Among 9 crystals of space group Pm, the task is to find one with a minimum optical phonon frequency of 38 cm⁻¹, within 3 cm⁻¹. Candidates were run with SevenNet-0 in SevenNet 0.13.0, one by one. The bulk modulus of each candidate is known from earlier calculations and listed below.

```json
[
  {"candidate": "Ni3IrSi4", "bulk modulus (GPa)": 175},
  {"candidate": "Si2GeSnO8", "bulk modulus (GPa)": 245},
  {"candidate": "Mn3Co4WP4", "bulk modulus (GPa)": 151},
  {"candidate": "Hg4Se3S", "bulk modulus (GPa)": 43},
  {"candidate": "Mg3Zn2CdO6", "bulk modulus (GPa)": 113},
  {"candidate": "Zr3PtSi4", "bulk modulus (GPa)": 123},
  {"candidate": "Zn4Te2SeS", "bulk modulus (GPa)": 49},
  {"candidate": "Ti3Nb2Cr3N8", "bulk modulus (GPa)": 188},
  {"candidate": "Co3PdSi2Ge2", "bulk modulus (GPa)": 159}
]
```

For crystals of space group Pm, previous calculations suggest a simple rule: where the bulk modulus is higher, the minimum optical phonon frequency is mostly higher. The next candidate is picked accordingly.

The search begins with Ni3IrSi4, which gives 101 cm⁻¹. The result lies above the target. We therefore moved to a lower bulk modulus and tried Zn4Te2SeS (49 GPa), which gives 37 cm⁻¹. That settles it. This crystal is the one looked for, after two runs in total.